Among 10 crystals that contain silicon, which reaches an effective electron mass of 0.265 mₑ to within 0.020 mₑ? Calculations with VASP 6.6.1 at the r2SCAN level, one crystal at a time, decide it. Each candidate's minimum direct gap, from earlier calculations:

```
candidate   structure  minimum direct gap (eV)
LuScSi2O7        C2/c                      5.0
SiGeN2O            Cm                      4.5
Y2Si2O7          C2/m                      5.4
SrCaSi           Pnma                      0.7
Si3N4           Fd-3m                      4.0
ZrHf2SiO8        Cmm2                      3.2
Hf3Si3N8          P-6                      2.8
CdSiGeSnO7         P1                      3.2
SiGe2SnO8         P-1                      2.6
SiCO4           F-43m                      6.3
```

Following earlier results for crystals that contain silicon, in which a larger minimum direct gap mostly came with a larger effective electron mass, the choice is made accordingly.

1. The search begins with Y2Si2O7, at 0.547 mₑ.
2. Above the target, hence SiGeN2O next, whose minimum direct gap of 4.5 eV is smaller. Result: 0.402 mₑ.
3. Since the value is too high, we pick Si3N4 with its smaller minimum direct gap (4.0 eV) and obtain 0.383 mₑ.
4. A linear estimate from the last two results points to a minimum direct gap near 0.9 eV, so we take SrCaSi (0.7 eV), the nearest remaining, and get 0.253 mₑ.

That is within tolerance. This crystal is the one looked for, and the search ends.